At which biaxial strain in the (001) plane does the Fermi velocity of ZrN (rock salt) reach 9.91 ×10⁵ m/s, within 0.02 ×10⁵ m/s? Calculations with PBEsol in VASP 6.6.1 answer this. The available settings are -1, 0, +1 and +2 %, and no other values can be run.

Starting at 0 %, we obtain 10.30 ×10⁵ m/s. The value is above the target. With only one run, the direction is not yet known, so we try +2 % as well and obtain 9.92 ×10⁵ m/s. The search is therefore complete after two runs, with the result within the tolerance.